This search finds the strain along [001] under uniaxial stress that brings the mean nearest-neighbour distance of La3Al2FeO9 (P4/mmm) to 2.0652 Å, with a tolerance of 0.0004 Å. All runs were done with PET-OMat-S in UPET 0.3.1. For this question, the choice is limited to -2, -1, 0, +1 and +2 %, since those are the only settings at which runs are possible.

Run 1 is at 0 % and yields 2.0614 Å. The current value is too low, and stretching a crystal usually moves its atoms apart. This points to +1 % as the next setting. The run gives 2.0644 Å.

We moved toward the target but did not reach it, so we continue to +2 %. The result is 2.0654 Å. This is acceptably close to the target of 2.0652 Å, so the search is complete. An interpolation between the runs places an exact 2.0652 Å at about +1.80 %.